At what biaxial strain in the (001) plane does the density of SiCN2 (Pmn2_1) reach 3.13 g/cm³, to within 0.01 g/cm³? We answer this with calculations using PBEsol in the unnamed code. Calculations can only be run at the following settings: 0, +1, +2 and +3 %.

The first calculation is made at 0 % and gives 3.17 g/cm³.

The value so far is too high. Since stretching a crystal usually lowers its density, the next setting should be +1 %, which gives 3.13 g/cm³. With 3.13 g/cm³ at +1 %, the target is met, after two runs in all.